The volume per atom across crystals that contain chromium and how to locate a target value

We have 13 crystals that contain chromium and want one with a volume per atom of 12.771 Å³, give or take 0.300 Å³. The volume per atom is calculated with r2SCAN, using VASP 6.6.1, for one crystal at a time.

The mean atomic mass of all candidates is known beforehand and is given in the table.

```
candidate         mean atomic mass (u)
TaCr2WP4 (Amm2)                  74.08
Cs2CrF6 (Fm-3m)                  47.98
ZrHfCrN3 (P3m1)                  60.62
CrPO4 (Cmcm)                     24.49
CrN (rock salt)                  33.00
CrMoCN (P-6m2)                   43.49
CrSbO3 (R3c)                     44.35
CrWO6 (P2_1)                     41.48
CrHO2 (Pmn2_1)                   21.25
MnCr3GaSn (P4mm)                 66.56
CrAs (NiAs type)                 63.46
Cr3AlN (Pm-3m)                   39.40
Na2CrO4 (Cmcm)                   23.14
```

Among crystals that contain chromium, a higher mean atomic mass has mostly gone with a larger volume per atom in earlier results. This tells us where to look first.

The first candidate is ZrHfCrN3, and its volume per atom comes out as 10.828 Å³. We fell short, so next comes TaCr2WP4, whose mean atomic mass of 74.08 u is higher. Its result is 13.699 Å³. The linear estimate gives a mean atomic mass of about 69.73 u. The nearest candidate left is MnCr3GaSn, whose mean atomic mass is 66.56 u, and its result is 12.970 Å³. So this crystal fits the target within the tolerance, and we stop here.